For Ge3Sn (P6_3mc), we want to find the biaxial strain in the (0001) plane at which the minimum optical phonon frequency comes to 27.0 cm⁻¹, within 0.3 cm⁻¹. We answer this with calculations using GFN1-xTB in tblite. To answer this, we work with a short list of settings: -1, -0.5, 0, +0.5 and +1 %. No other settings can be used for the runs.

Our first calculation is at +1 %, and the result is 31.8 cm⁻¹. With 0 %, the next run gives 26.9 cm⁻¹. We chose this setting because the first run, made at one end of the range, gave a value that was too high, which leaves only the settings on one side. We have reached 27.0 cm⁻¹ within the tolerance, and the search ends here. Interpolation between the calculated points puts the exact value of 27.0 cm⁻¹ at about +0.020 %.